Which of the sheets that contain bromine reaches a target ionisation energy

We search 8 sheets that contain bromine for one with an ionisation energy of 7.9 eV within 0.1 eV, calculating the ionisation energy with HSE06@PBE in GPAW for one candidate at a time. The calculations start from structures relaxed with r2SCAN+D3(BJ).

The table below lists the band gap of each candidate from earlier calculations.

```
candidate                     form  band gap (eV)
ZrBrN                     3 layers            3.1
ZrPbBr6               single layer            4.0
CdBr2      turned 180°, Br over Br            4.2
BiBr3                     2 layers            3.7
IrBr3                     2 layers            2.9
NbS2Br2                   2 layers            2.5
MoTe4Br                   2 layers            1.4
CdGeBr6                   2 layers            2.5
```

Earlier results for sheets that contain bromine show that those with a larger band gap mostly have a higher ionisation energy, and this trend guides the choice among the candidates. The search begins with MoTe4Br, which yields 5.1 eV. The value falls short of the target, and we choose ZrPbBr6, whose band gap is larger at 4.0 eV. It gives 7.5 eV. Since the result is too low, the next candidate has a larger band gap. For CdBr2 (4.2 eV), we obtain 8.0 eV. This crystal meets the requirement, and no further candidates need checking.